This search looks for a crystal among 9 crystals of space group P6_3mc whose band gap comes to 1.51 eV, to within 0.06 eV. Each is calculated in turn with r2SCAN in GPAW 26.7.0. The crystal structures used here had been relaxed with LDA.

Mean atomic mass, already available, per candidate:

```
candidate,mean atomic mass (u)
TiNbC2,41
ZrTiC2,41
HfTiC2,63
HfC,95
NaMgP,26
TiGeC2,36
K5AuAsP,62
WC,98
TiSiC2,25
```

Among crystals of space group P6_3mc, earlier results link a higher mean atomic mass to a smaller band gap in most cases. The search uses this to pick the next candidate.

Starting point TiNbC2, result 0.00 eV.

The result is below target, so NaMgP, with a lower mean atomic mass of 26 u, is next. It gives 1.44 eV.

A straight line through the last two results puts the target at a mean atomic mass of about 25 u. Closest remaining: TiSiC2 (25 u), giving 1.46 eV.

Target met. This crystal ends the search after three runs.